This search goes through 14 crystals that contain silicon until one reaches a density of 6.7 g/cm³ within 0.3 g/cm³. Calculations use LAK in VASP, one candidate at a time.

The table below lists the known mean atomic mass for every candidate.

| candidate | structure | mean atomic mass (u) |
|---|---|---|
| CoPtRuSi6 | Imm2 | 58 |
| PdIrSi2 | Pmc2_1 | 89 |
| Ca2LaSiP | P4mm | 56 |
| TiSiO4 | Cmmm | 23 |
| WSi2 | I4/mmm | 80 |
| Si2GeN4 | P2_1/m | 26 |
| ZrTa3Si4 | Pm | 93 |
| Si3Sn | Fmm2 | 51 |
| Si5Ge3 | P3m1 | 45 |
| Si7Sn | Pm | 39 |
| Ti2NbNi2Si3 | Pm | 49 |
| SiGe5 | Imm2 | 65 |
| HfSi3O8 | C2/m | 33 |
| SiGe | P-6m2 | 50 |

The choice of candidate follows a trend seen in earlier results for crystals that contain silicon: a higher mean atomic mass mostly comes with a higher density.

1. Starting with Ca2LaSiP, we obtain a density of 2.8 g/cm³.
2. The result is below the target. We move to a higher mean atomic mass and try PdIrSi2 (89 u), which gives 9.9 g/cm³.
3. A linear estimate from the last two results points to a mean atomic mass near 74 u. The closest remaining candidate is WSi2, at 80 u, with a result of 9.8 g/cm³.
4. That is too high, so a crystal with a lower mean atomic mass comes next: CoPtRuSi6, with a mean atomic mass of 58 u. It gives 6.7 g/cm³.

This crystal matches the target of 6.7 g/cm³, and the search ends after four runs.